Ag (fcc): thickness of a film with (111) faces required for a given mean nearest-neighbour distance

For Ag (fcc), the thickness of a film with (111) faces giving a mean nearest-neighbour distance of 2.855 Å, to within 0.001 Å, was sought through a series of calculations with MEAM in LAMMPS. Calculations could be carried out only at 7, 11.7, 16.4 and 21.1 Å.

At 21.1 Å, the starting point, the result was 2.861 Å. The value from the first run was too high, and that run had already used a setting at the limit of the range. This left settings on one side only. The run with 11.7 Å gave 2.846 Å. The results at 11.7 Å and 21.1 Å fell on either side of the target, so 16.4 Å, between them, was chosen next. The result was 2.855 Å. The target of 2.855 Å was thereby met within the tolerance, and the search ended after three runs.